Which of 13 crystals that contain yttrium has an elastic constant C11 of 179.05 GPa, within 10.00 GPa? The elastic constant C11 is calculated with PBEsol in VASP, one candidate at a time. The formation energy of each candidate, known from earlier calculations, is listed below.

| candidate | structure | formation energy (eV/atom) |
|---|---|---|
| LaYAl2O6 | P-3m1 | -3.25 |
| LaY | WC type | 0.05 |
| Y2AlGaO6 | P-6m2 | -3.10 |
| YCu5 | P6/mmm | -0.19 |
| LaYAl2O6 | Fm-3m | -3.39 |
| YAl2InN4 | P-42m | -1.02 |
| LuYO3 | R32 | -3.62 |
| YAgSe2 | P3m1 | -1.20 |
| Y2Sc3N5 | R-3m | -1.96 |
| YCo2Si2 | I4/mmm | -0.90 |
| YInO3 | R3c | -2.64 |
| YAlN2 | R3m | -1.28 |
| LiYO2 | P6_3/mmc | -2.92 |

Among crystals that contain yttrium, a higher formation energy has mostly gone with a lower elastic constant C11 in earlier results, and the search uses this as a guide.

The search begins with YAl2InN4. Its elastic constant C11 is 197.22 GPa. Being above the target, this calls for a higher formation energy. YCo2Si2, at -0.90 eV/atom, gives 269.17 GPa. The result for YCo2Si2 moved away from the target, against the rule of thumb, so the formation energy is not all that counts. The search continues. Being above the target, this calls for a higher formation energy. LaY, at 0.05 eV/atom, gives 56.48 GPa. From a straight line through the two latest results, the target corresponds to a formation energy of roughly -0.50 eV/atom. Among the remaining crystals, YCu5 (-0.19 eV/atom) is closest. Its result is 185.85 GPa. With a result inside the tolerance, this is the crystal sought, found after four runs.